## Locating a crystal with a set surface energy among films that contain gallium

Task: find which of 12 films that contain gallium has a surface energy of 0.525 J/m², within 0.030 J/m². The surface energy is calculated for one candidate at a time with SevenNet-l3i5 in SevenNet.

For each candidate, the mean nearest-neighbour distance from earlier calculations is as follows.

| candidate | crystal structure | film | mean nearest-neighbour distance (Å) |
|---|---|---|---|
| GaAlSb2(010) | Pmc2_1 | 7.5 Å | 2.6355 |
| GaInBi2(001) | P4_2/nmc | 19.7 Å | 3.0141 |
| GaCo3(0001) | P6_3/mmc | 4.0 Å | 2.3959 |
| AlGaInP3(11-20) | P3m1 | 7.9 Å | 2.3820 |
| YGaIn2N4(010) | Cm | 8.9 Å | 2.0480 |
| GaInSbP(11-20) | R3m | 6.3 Å | 2.5262 |
| Ga2CO(11-20) | P3m1 | 5.0 Å | 1.9337 |
| GaInO3(100) | C2/m | 12.7 Å | 1.9272 |
| GaInCu2O4(11-20) | P-3m1 | 6.3 Å | 1.8794 |
| AlGaTeO6(100) | P-42_1m | 4.6 Å | 1.8195 |
| AlGa2SbAs2(100) | Pmn2_1 | 6.2 Å | 2.4937 |
| Ga4InSb5(11-20) | R3m | 6.7 Å | 2.6661 |

Earlier results for films that contain gallium show that those with a larger mean nearest-neighbour distance mostly have a lower surface energy. This guides the choice of candidates.

Starting with Ga2CO(11-20), the calculated surface energy is 1.093 J/m². Above target. The next candidate, GaCo3(0001), has a larger mean nearest-neighbour distance of 2.3959 Å and returns 1.853 J/m². Against the rule of thumb, the result for GaCo3(0001) increased the distance to the target. Mean nearest-neighbour distance does not account for everything, so further candidates are calculated. Since the result is above target, GaInBi2(001) is chosen for its larger mean nearest-neighbour distance of 3.0141 Å. It gives 0.119 J/m². Too low. Moving to a smaller mean nearest-neighbour distance, Ga4InSb5(11-20) (2.6661 Å) is calculated and yields 0.335 J/m². The result is too low. GaInSbP(11-20), with a smaller mean nearest-neighbour distance (2.5262 Å), follows and gives 0.305 J/m². Contrary to the guiding rule, GaInSbP(11-20) is further from the target. Other factors besides mean nearest-neighbour distance are involved, and the search goes on. Since the result is below target, AlGa2SbAs2(100) is chosen for its smaller mean nearest-neighbour distance of 2.4937 Å. It gives 0.541 J/m². This is the crystal that was looked for, and the search ends.